**Finding the biaxial strain in the (0001) plane that gives Sc2GaInO6 (R3) a set mean nearest-neighbour distance**

We sought the biaxial strain in the (0001) plane at which the mean nearest-neighbour distance of Sc2GaInO6 (R3) reached 2.0158 Å to within 0.0008 Å, using LDA calculations in CP2K 2026.2. Runs were possible only at 0, +0.5, +1 and +1.5 %.

A first run at 0 % gave 2.0055 Å. Because stretching a crystal usually moves its atoms apart, and the value so far was too low, we moved to +1 %. It gave 2.0158 Å. This was within the tolerance, and the search ended after two runs.